**Identification of a crystal with a specified density among crystals of four elements**

PET-OMat-S calculations in UPET 0.3.1 are used to identify, among 10 crystals of four elements, a crystal whose density equals 8.61 g/cm³ within 0.20 g/cm³. One candidate is calculated at a time. The mean atomic mass of each candidate, known beforehand, is listed below.

```
candidate,mean atomic mass (u)
Ca2TiCrO6 (P4/mmm),27.60
Al5Ni2IrRu (Pmm2),60.62
EuGa2Se2S2 (Pm),73.35
ZrHfAlPd (F-43m),100.78
RbK3Na4Se4 (P-43m),50.88
Al8Cd2NiPt (P2/m),57.87
Mn2In8CuAu (P422),107.41
AlFeNiPt (F-43m),84.15
Cd3CoCu3Ag (P4mm),86.83
ZnCr4NiSe8 (F-43m),68.84
```

Candidates are selected on the basis that, for crystals of four elements, earlier results mostly link a higher mean atomic mass with a higher density.

1. RbK3Na4Se4 is calculated first and gives 2.48 g/cm³.
2. The result lies below the target, and the next candidate is therefore Mn2In8CuAu, whose mean atomic mass is higher at 107.41 u. A value of 8.59 g/cm³ is obtained.

This crystal is therefore the one sought, and the search was ended after two runs.